Calculations at the SevenNet-0 level in SevenNet 0.13.0 are used here to find at which pressure the density of Li2O (antifluorite) equals 2.022 g/cm³, within 0.008 g/cm³. Runs are possible only at the following settings: 0, 1.5, 3, 4.5 and 6 GPa.

The search begins at 6 GPa, which gives 2.108 g/cm³. At present the value is too high. Physics tells us that pressure raises the density, so 4.5 GPa comes next. Its result is 2.077 g/cm³.

Using a straight line through the two latest results gives about 1.8 GPa, and the run at 1.5 GPa, the nearest setting, gives 2.004 g/cm³. Since 1.5 GPa and 4.5 GPa bracket the target, 3 GPa is tried next and gives 2.042 g/cm³. No available setting gives a result within the tolerance. The target 2.022 g/cm³ falls between the results for 1.5 GPa and 3 GPa, two neighbours, and 1.5 GPa comes closest at 2.004 g/cm³. Interpolating in a straight line gives about 2.2 GPa.